# Picking a crystal from crystals that contain carbon to match a set density

I want to find, among 12 crystals that contain carbon, one with a density of 15.2 g/cm³ within 0.4 g/cm³. Each candidate is calculated separately with HSE06 in the unnamed code. Below is the mean atomic mass of every candidate, known before the search.

| candidate | structure | mean atomic mass (u) |
|---|---|---|
| Cu2SeC2SN2 | Pm | 36.3 |
| Mo2C | P-31m | 68.0 |
| HfTiCN | R3m | 63.1 |
| Ta2RuCN2 | Pm | 83.8 |
| Si6GeC5 | P31m | 25.1 |
| Zr2C | CdI2 type | 64.8 |
| WMoSi2C4 | P3m1 | 48.0 |
| V4C3O | Cmmm | 32.0 |
| Hf3C2N | I4/mmm | 95.6 |
| CO2 | I-42d | 14.7 |
| Ta2C | CdI2 type | 124.6 |
| Nb2GaC | R-3m | 66.9 |

Earlier results for crystals that contain carbon show that those with a higher mean atomic mass mostly have a higher density. I use this to choose the next candidate.

I start with HfTiCN, whose density comes out as 9.6 g/cm³. Since that falls short, I pick Hf3C2N, with the higher mean atomic mass of 95.6 u. Its result is 13.0 g/cm³. A linear estimate from the last two results gives a mean atomic mass of about 116.6 u. The closest remaining candidate is Ta2C (124.6 u), which yields 15.1 g/cm³. This crystal is the answer, and I need no further candidates.